For 12 films with (001) faces, the question is which one has an ionisation energy of 4.17 eV, give or take 0.20 eV. The ionisation energy of each candidate is calculated in turn with PBEsol in SIESTA.

Each candidate's band gap comes from earlier calculations and is shown in the following table.

\begin{tabular}{lrrr}
\hline
candidate & crystal structure & film & band gap (eV) \\
\hline
HfNb2O6(001) & P4\_2/mnm & 4.5 Å & 1.61 \\
SnO2(001) & rutile & 4.8 Å & 0.24 \\
PbF2(001) & P4\_12\_12 & 12.1 Å & 4.03 \\
Ba2TiO4(001) & I4/mmm & 6.7 Å & 1.80 \\
SiGeO4(001) & P2\_1 & 7.0 Å & 3.01 \\
YNbO4(001) & P2/c & 7.9 Å & 3.49 \\
TaAlO4(001) & P2/c & 4.9 Å & 2.64 \\
SiO2(001) & P4\_12\_12 & 7.0 Å & 3.66 \\
TaAgS3(001) & Pnma & 6.1 Å & 0.49 \\
SrMgO2(001) & Pnma & 5.4 Å & 2.83 \\
ZrO2(001) & Pnma & 19.4 Å & 3.65 \\
PtI2(001) & P2\_1/c & 10.2 Å & 0.50 \\
\hline
\end{tabular}

Guided by earlier results for films with (001) faces, the search assumes that a larger band gap mostly means a higher ionisation energy.

Starting with Ba2TiO4(001), the calculation gives 2.87 eV. That is too low, so a crystal with a larger band gap comes next: SiGeO4(001), with 3.01 eV. It gives 7.99 eV. That is too high, so a crystal with a smaller band gap comes next: TaAlO4(001), with 2.64 eV. It gives 6.73 eV. No crystal was found. The search rule, together with the values computed so far, places the wanted band gap between 1.80 eV and 2.64 eV. None of the candidates not yet computed lies in this window. For reference, the nearest result was that of Ba2TiO4(001): 2.87 eV.